Problem: determine the biaxial strain in the (001) plane that gives Zn4TeS3 (Cm) a density of 4.52 g/cm³ ± 0.01 g/cm³. Method: PBE, as run in CP2K. Runs can be carried out at -3, -2, -1 and 0 %, and at no other setting.

We begin at 0 %, which yields 4.48 g/cm³. The value so far is too low. Since stretching a crystal usually lowers its density, the next setting is −1 %, which gives 4.53 g/cm³.

The target is reached within the tolerance after two runs, and the search ends here. If the runs are interpolated, the setting that gives exactly 4.52 g/cm³ is about −0.80 %.